# Selecting among crystals that contain nitrogen by Debye temperature

Among 12 crystals that contain nitrogen, we searched for one with a Debye temperature of 817.82 K, within 30.00 K, calculating the Debye temperature with GFN1-xTB in tblite for one candidate at a time.

Prior calculations supplied the mean nearest-neighbour distance for the candidates, which is tabulated as follows.

| candidate | structure | mean nearest-neighbour distance (Å) |
|---|---|---|
| B4P3N | Cm | 1.8038 |
| Ti2VCN2 | C2/m | 2.0150 |
| AlIn3P3N | P3m1 | 2.3874 |
| B3PN2 | Cmc2_1 | 1.6646 |
| Si2SnN4 | Imma | 1.8458 |
| B6As2PN3 | P31m | 1.7239 |
| In5AsP3N | Imm2 | 2.4961 |
| Si4GePbN8 | I-4 | 1.7899 |
| Al4As2PN | R3m | 2.2373 |
| Al4AsP2N | Pm | 2.2078 |
| ZrSi5N8 | R-3m | 1.8622 |
| V5CN4 | I4/m | 2.0013 |

Previous results on crystals that contain nitrogen showed the mean nearest-neighbour distance and the Debye temperature mostly moving in opposite directions, those with a larger mean nearest-neighbour distance having a lower Debye temperature. This guided the search.

1. The search started with Al4AsP2N and obtained 416.07 K.
2. To raise the result, we selected Si2SnN4, whose mean nearest-neighbour distance of 1.8458 Å was smaller, and obtained 818.77 K.

This crystal was therefore identified as the one sought, and the search ended after two runs.